# Screening crystals that contain zirconium by effective electron mass

This part records a search among 10 crystals that contain zirconium for an effective electron mass of 0.247 mₑ, within 0.020 mₑ. Each candidate was calculated on its own with PBE in SIESTA 5.4.2. The table below lists the band gap of each candidate, taken from earlier calculations.

```
candidate,structure,band gap (eV)
Zr3Si3N8,Imm2,0.903
ZrSi5C6,P3m1,0.960
Ca2ZrHfO6,P4/mmm,3.343
ZrSnPb2O6,Fm-3m,2.380
ZrGeO4,P-4m2,0.843
Mg4Zr2SiSnN8,P1,2.276
ZrSn2Pb3O9,Cmm2,2.007
Sr2ZrTiO6,Fm-3m,2.358
CaZr2PbO6,Amm2,3.174
K2ZrB2O6,R-3m,3.430
```

In my earlier results for crystals that contain zirconium, those with a larger band gap mostly also have a larger effective electron mass. I used this to guide the choice, but only within crystals that contain zirconium.

For the first candidate, Mg4Zr2SiSnN8, I obtained 0.427 mₑ. Too high. I picked ZrSn2Pb3O9 next, with a smaller band gap of 2.007 eV, and obtained 0.481 mₑ. Here ZrSn2Pb3O9 went the wrong way, contrary to the rule of thumb. Clearly more than the band gap matters, and I went on from there. Since the result was too high, the next candidate needed a smaller band gap. I chose ZrSi5C6, with 0.960 eV, and got 0.767 mₑ. The result for ZrSi5C6 moved away from the target, against the rule of thumb, so the band gap is not all that counts here. I carried on with the search regardless. Since the result was too high, the next candidate needed a smaller band gap. I chose ZrGeO4, with 0.843 eV, and got 0.250 mₑ. Since this result is within the tolerance, I stopped here. This is the crystal the search was for.